## Screening iodine-doped crystals for a target substitution energy

Using VASP with PBE+D3(BJ), candidates from 9 iodine-doped crystals are calculated one by one until one has a substitution energy of 0.50 eV within 0.05 eV.

The distance to the site's neighbours of each candidate is known from earlier calculations, as listed below.

| candidate | crystal structure | defect | mean distance to neighbours (Å) |
|---|---|---|---|
| BiSb3Te5Se | R3m | I-doped, cell of 40 atoms | 3.20 |
| ReMo3S8 | Pmm2 | I-doped, cell of 24 atoms | 2.96 |
| ReSnS4 | P-6m2 | I-doped, cell of 24 atoms | 2.79 |
| Pt3SnSe2S6 | P3m1 | I-doped, cell of 36 atoms | 2.68 |
| PtSnSe2S2 | Pm | I-doped, cell of 24 atoms | 2.99 |
| Sb2Te2Se | C2/m | I-doped, cell of 30 atoms | 3.27 |
| WMoSe4 | Pmma | I-doped, cell of 24 atoms | 2.76 |
| TaWSe2S2 | P3m1 | I-doped, cell of 24 atoms | 2.75 |
| Sn2SeS3 | P3m1 | I-doped, cell of 24 atoms | 3.03 |

The choice is guided by earlier results for iodine-doped crystals: where the distance to the site's neighbours is larger, the substitution energy is mostly lower.

1. With I-doped ReMo3S8 as the starting point, the result is 1.49 eV.
2. Above target, so the search moves to a larger distance to the site's neighbours: I-doped Sb2Te2Se at 3.27 Å gives -0.06 eV.
3. From the last two results, a straight line points to a distance to the site's neighbours near 3.16 Å. Running I-doped BiSb3Te5Se, at 3.20 Å, gives 0.53 eV.

The search ends here, after three runs: this crystal meets the target, 0.50 eV.